## Selecting from hafnium-doped crystals that contain oxygen by maximum gap near the Fermi level

Which of 11 hafnium-doped crystals that contain oxygen has a maximum gap near the Fermi level of 2.60 eV? A deviation of up to 0.10 eV is accepted. The maximum gap near the Fermi level is computed with PBE in the unnamed plane-wave code, for one crystal after another.

For each candidate, the change in volume per atom is already known from earlier calculations. The table shows these values.

| candidate | crystal structure | defect | change in volume (%) |
|---|---|---|---|
| ScAl2InO6 | R3 | Hf-doped, cell of 40 atoms | 0.9 |
| In2SiGeO7 | Cm | Hf-doped, cell of 44 atoms | 1.3 |
| V2ZnO6 | C2 | Hf-doped, cell of 36 atoms | 2.9 |
| TaNbAl2O8 | Pnc2 | Hf-doped, cell of 48 atoms | 1.0 |
| ZrTiPb2O6 | Pmm2 | Hf-doped, cell of 40 atoms | -0.7 |
| TiCoO3 | R-3 | Hf-doped, cell of 40 atoms | 1.7 |
| Zr3TiO8 | I-42m | Hf-doped, cell of 48 atoms | -0.1 |
| ZrO2 | P2_1/c | Hf-doped, cell of 24 atoms | -0.2 |
| LuYAl2O6 | Imm2 | Hf-doped, cell of 40 atoms | -0.2 |
| TaNbO5 | Immm | Hf-doped, cell of 28 atoms | 1.6 |
| TaNb2BiO10 | Amm2 | Hf-doped, cell of 28 atoms | 4.0 |

Among hafnium-doped crystals that contain oxygen, a larger change in volume per atom mostly goes with a smaller maximum gap near the Fermi level. The search uses this to choose the next candidate. Candidate one is Hf-doped Zr3TiO8. It yields 3.40 eV. This result is too high. The next candidate therefore has a larger change in volume per atom. It is Hf-doped TaNbAl2O8, with a change in volume per atom of 1.0 %. Its result is 3.01 eV. The last two results define a straight line in change in volume per atom. This line meets the target near 2.2 %. Hf-doped TiCoO3 is nearest to that, at 1.7 %, and gives 0.34 eV. A straight line through the last two results puts the target at a change in volume per atom of about 1.1 %. Among the remaining candidates, Hf-doped In2SiGeO7 comes nearest, at 1.3 %. It gives 2.25 eV. Search outcome: no match. The wanted crystal should have a change in volume per atom between 1.0 % and 1.3 %, according to the results and the rule that guided the search. The remaining candidates all lie outside this range. Of the crystals computed, Hf-doped In2SiGeO7 came closest, with 2.25 eV.